Which of the crystals of space group I4/mmm has the wanted elastic constant C11

The task is to find, among 12 crystals of space group I4/mmm, a crystal with an elastic constant C11 of 188.00 GPa. The tolerance is 5.00 GPa. The calculations use PET-OMAD-S in UPET 0.3.1, one candidate at a time.

The mean nearest-neighbour distance of every candidate is known from earlier calculations. It is shown below.

| candidate | mean nearest-neighbour distance (Å) |
|---|---|
| BaHg2As2 | 2.89 |
| Pb3SeS2 | 2.95 |
| In2AuSn2 | 3.11 |
| Ge | 2.45 |
| CaRu2As2 | 2.58 |
| ZrNi2Si2 | 2.38 |
| CaNi2Si2 | 2.44 |
| Mg2Sb | 2.93 |
| CaPd2P2 | 2.47 |
| BaCaPd4Sb4 | 2.84 |
| SnPb4Se5 | 3.02 |
| LaScSn | 3.13 |

For crystals of space group I4/mmm, earlier results link mean nearest-neighbour distance and elastic constant C11. When the mean nearest-neighbour distance is larger, the elastic constant C11 is mostly lower. This guides the search.

The search begins with Ge, which gives 87.16 GPa. This result is too low. A crystal with a smaller mean nearest-neighbour distance is tried next. That is ZrNi2Si2, with a mean nearest-neighbour distance of 2.38 Å. It gives 231.11 GPa. Drawing a straight line through the two latest results gives a mean nearest-neighbour distance of about 2.40 Å. The nearest candidate left is CaNi2Si2, with a mean nearest-neighbour distance of 2.44 Å. Its result is 187.94 GPa. This is within the tolerance of the target. This crystal is the one we were looking for.